# Selection by Young's modulus among crystals that contain nitrogen

Calculations with r2SCAN in the unnamed code are used to identify, among 13 crystals that contain nitrogen, a crystal with a Young's modulus of 174.5 GPa, within 10.0 GPa. Candidates are taken one at a time.

For each candidate, the volume per atom has been determined in earlier calculations:

| candidate | structure | volume per atom (Å³) |
|---|---|---|
| HfNb3N4 | P-6m2 | 10.9 |
| InAlN2 | P-4m2 | 12.8 |
| AlIn3N4 | Pm | 14.2 |
| ZrV3N4 | Pm-3m | 9.6 |
| Ge2SnN4 | P2_1/m | 13.7 |
| WPN | P3m1 | 12.3 |
| Sc3Ga2N5 | Immm | 10.6 |
| Zr2HfNbN4 | P-6m2 | 11.6 |
| Hf2VCN2 | P3m1 | 10.9 |
| YSc3InN5 | I4mm | 12.4 |
| YGaN2 | P4/mmm | 12.6 |
| Zr2Mo2CN | I-4m2 | 14.4 |
| YSc4InN6 | Cm | 12.2 |

Earlier results for crystals that contain nitrogen show that a larger volume per atom mostly goes with a lower Young's modulus. This tendency guided the choice of candidates. The first candidate is YGaN2, with a calculated Young's modulus of 279.4 GPa. To lower the result, a candidate with a larger volume per atom is selected: AlIn3N4 (14.2 Å³), giving 179.2 GPa. This crystal is therefore the one sought.